Target effective electron mass among crystals of four elements

We search 10 crystals of four elements for an effective electron mass of 0.191 mₑ within 0.040 mₑ. The effective electron mass of each candidate is calculated separately with LDA in VASP.

For each candidate, the minimum direct gap has been calculated before. These values are summarised in the table that follows.

| candidate | structure | minimum direct gap (eV) |
|---|---|---|
| HfSiN2O | Cc | 3.634 |
| Mg3BeHg3S7 | R3m | 0.536 |
| Li2Bi2Se3S | Imm2 | 0.618 |
| MgZn3Cd2Se6 | P31m | 1.001 |
| Cs2MgAsI | Ima2 | 1.045 |
| MgZrInIr | F-43m | 1.318 |
| La2AlGaO6 | P4/mmm | 3.555 |
| LaLuAl2O6 | P4/mmm | 3.586 |
| LuTaSi2O8 | I-4m2 | 3.703 |
| Zn4TeSe2S | Amm2 | 0.562 |

Earlier results are available for crystals of four elements. They show that the effective electron mass mostly rises with the minimum direct gap, so a larger minimum direct gap points to a larger effective electron mass. This guides the selection.

The first calculation, for MgZrInIr, gives 1.056 mₑ. The value lies above the target. The next choice is Mg3BeHg3S7, with a smaller minimum direct gap of 0.536 eV. It gives 0.125 mₑ. Drawing a straight line through the last two results gives a minimum direct gap near 0.591 eV. Li2Bi2Se3S, with a minimum direct gap of 0.618 eV, is the nearest candidate left and yields 0.091 mₑ. The result for Li2Bi2Se3S moved away from the target, against the rule of thumb. The minimum direct gap is therefore not all that counts. Since the value is too low, MgZn3Cd2Se6 is taken next for its larger minimum direct gap of 1.001 eV. The result is 0.095 mₑ. The result is below the target. A larger minimum direct gap is chosen next: Cs2MgAsI, with 1.045 eV, which gives 0.209 mₑ. This crystal is the one that was sought. Its value matches the target of 0.191 mₑ within the tolerance.